## Finding the pressure that gives Co3Ni4Pd8Pt (R3m) a chosen mean nearest-neighbour distance

We want the mean nearest-neighbour distance of Co3Ni4Pd8Pt (R3m) to come to 2.532 Å, give or take 0.003 Å, by changing the pressure. Each run is a calculation with PBEsol in the unnamed plane-wave code. Only the following settings are available for runs: 0, 4, 8 and 16 GPa.

At 0 GPa, the starting point, the result is 2.549 Å.

Here pressure usually brings the atoms closer together. With the value so far too high, that places the next run at 4 GPa, and the result there is 2.534 Å.

We have reached the target of 2.532 Å within the tolerance, which ends the search.